Protocol: finding a chosen substitution energy within a set of chlorine-doped crystals

This experiment searches 11 chlorine-doped crystals for a substitution energy of 3.5 eV, allowing 0.1 eV either way. Each candidate is calculated separately with r2SCAN+rVV10, using the unnamed plane-wave code.

The following values of change in volume per atom come from earlier calculations on the candidates.

| candidate | crystal structure | defect | change in volume (%) |
|---|---|---|---|
| CaF2 | fluorite | Cl-doped, cell of 48 atoms | 2.9 |
| Si | Cmcm | Cl-doped, cell of 60 atoms | 0.3 |
| MoSeS | P-6m2 | Cl-doped, cell of 24 atoms | -1.3 |
| Sn2SeS | Pmn2_1 | Cl-doped, cell of 32 atoms | -0.2 |
| Pb3SeS2 | I4/mmm | Cl-doped, cell of 30 atoms | 0.3 |
| ZnHgS2 | P3m1 | Cl-doped, cell of 36 atoms | 1.1 |
| BaSrTi2O6 | R3m | Cl-doped, cell of 30 atoms | 3.8 |
| Ta2MoTe2Se4 | P3m1 | Cl-doped, cell of 36 atoms | -2.4 |
| HfS2 | CdI2 type | Cl-doped, cell of 27 atoms | -0.3 |
| Pt2Sn3S10 | C2/m | Cl-doped, cell of 45 atoms | -0.4 |
| Li3AsO4 | Pmn2_1 | Cl-doped, cell of 32 atoms | 5.8 |

Among chlorine-doped crystals, a larger change in volume per atom has mostly gone together with a higher substitution energy in earlier results. The search uses this as a guide.

Cl-doped Pt2Sn3S10 is calculated first, and its substitution energy is 0.1 eV.

The value is too low, so the search turns to a larger change in volume per atom: Cl-doped Li3AsO4, at 5.8 %, gives 3.5 eV.

The deviation is within the tolerance. The crystal sought has therefore been found after two runs.